This example searches among 12 crystals that contain manganese. The goal is a volume per atom of 14.23 Å³, within 0.40 Å³. Each run calculates one candidate with PBE in VASP. The table lists the known mean atomic mass of each candidate.

| candidate | structure | mean atomic mass (u) |
|---|---|---|
| BaMn2P2 | I4/mmm | 62 |
| Li2MnCr3O8 | P6_3mc | 25 |
| Ho4Mn7Sn6 | Im-3m | 103 |
| Ti2Mn2Fe4Ge7 | I4/mmm | 62 |
| DyMn6Si2Ge4 | P6/mmm | 65 |
| La3YMn4Si4 | P4mm | 70 |
| ScMn2OsB4 | Cmcm | 49 |
| Mn2In8NiCu | P422 | 96 |
| MnCO3 | R-3c | 23 |
| La2Mn3CuGe4 | P-4m2 | 80 |
| MnFeNi2 | Pmmm | 57 |
| Y11Mn4In9 | Cmmm | 93 |

For crystals that contain manganese, earlier results link the two properties: a higher mean atomic mass mostly comes with a larger volume per atom. This tells us which candidate to try.

The first candidate is Mn2In8NiCu. Its volume per atom comes out as 20.40 Å³.

Too high. We move to a lower mean atomic mass and choose DyMn6Si2Ge4 (65 u). This gives 14.11 Å³.

So this is the crystal we wanted. The search took two runs.